Here is how I searched the 8 crystals of space group I-4m2 for one with a density of 6.041 g/cm³, to within 0.100 g/cm³. Each density was calculated separately with SevenNet-l3i5 in SevenNet.

The table below lists the mean atomic mass of each candidate, which was already known.

\begin{tabular}{lr}
\hline
candidate & mean atomic mass (u) \\
\hline
Sc2GeS4 & 42 \\
GeBi2Se4 & 115 \\
Sc2InN3 & 41 \\
BaAgRhAs2 & 100 \\
Al2Ga3As5 & 64 \\
GeBi2Te4 & 143 \\
GeBi2S4 & 88 \\
Zr2SiGeO8 & 34 \\
\hline
\end{tabular}

The choice was guided by earlier results for crystals of space group I-4m2, where those with a higher mean atomic mass mostly also have a higher density. The first candidate was BaAgRhAs2, with a density of 7.382 g/cm³. To bring the value down, the next candidate needed a lower mean atomic mass, so I took Al2Ga3As5 (64 u), which gave 4.455 g/cm³. The last two results, joined by a straight line, point to a mean atomic mass of about 84 u. Among the remaining crystals GeBi2S4 is closest, with 88 u, and it gave 5.841 g/cm³. After three runs, the search has come up empty. Going by the results so far and the rule we used to pick candidates, the crystal we want should have a mean atomic mass between 88 u and 100 u, but none of the untried candidates falls in that range. The closest we got was GeBi2S4's, at 5.841 g/cm³.